The question is which biaxial strain in the (0001) plane brings the volume per atom of Al2Cu (P-3m1) to 14.551 Å³, within 0.040 Å³. Calculations with PBEsol in VASP answer it. Runs are possible only at -2, -1, 0, +1 and +2 %.

First setting: +2 %. Result: 14.768 Å³. The value so far is too high. It is known that stretching a crystal usually gives it more volume. This points to +1 %. The run there gave 14.552 Å³. This is close enough to 14.551 Å³. The search is complete.